# Finding a target phonon-limited electron mobility at 300 K among crystals that contain sulfur

Which of 13 crystals that contain sulfur has a phonon-limited electron mobility at 300 K of 399.0 cm²/(V s), within 20.0 cm²/(V s)? We calculate the phonon-limited electron mobility at 300 K with r2SCAN in VASP, one candidate at a time. For the mobility, the bands were fitted to HSE06 in VASP, and the electron–phonon couplings come from a GGA in Quantum ESPRESSO. Each candidate's effective electron mass has been calculated before. The values are listed below.

| candidate | structure | electron mass (mₑ) |
|---|---|---|
| ZnBeS2 | I-42d | 0.392 |
| MgSnPbS3 | P3m1 | 0.309 |
| HfSnS4 | I-4 | 0.611 |
| Ga2Se2S | Cm | 0.198 |
| ZnS | wurtzite | 0.199 |
| Al2CS | I-42d | 0.323 |
| YAgS2 | P3m1 | 0.931 |
| ZnAlAsS | R3m | 0.199 |
| MgCdSnS3 | P3m1 | 0.289 |
| CdS | wurtzite | 0.156 |
| ZnS | zinc blende | 0.196 |
| SrAg2S2 | P-3m1 | 0.193 |
| CdS | zinc blende | 0.152 |

For crystals that contain sulfur, a larger effective electron mass mostly means a lower phonon-limited electron mobility at 300 K. We use this to choose the next candidate.

First candidate: ZnBeS2. Result: 187.3 cm²/(V s). This is too low. So the next crystal should have a smaller effective electron mass. We take CdS (zinc blende), with effective electron mass 0.152 mₑ. It gives 414.7 cm²/(V s). So the search ends with this crystal, close enough to 399.0 cm²/(V s).